The density of CaCN2 (R-3m) was to be brought to 2.785 g/cm³, within 0.030 g/cm³, by choosing the pressure. Each run used PBEsol in CP2K 2026.2. Runs were possible only at 0, 5, 10 and 20 GPa.

The search started at 0 GPa, which gave 2.295 g/cm³. The value so far was too low. Since pressure raises the density, the next run used 10 GPa, which gave 2.578 g/cm³. From a straight line through the last two points, the target lay at about 17.3 GPa. A run at the nearest available setting, 20 GPa, returned 2.798 g/cm³. This was within the tolerance, and the search for 2.785 g/cm³ ended after three runs.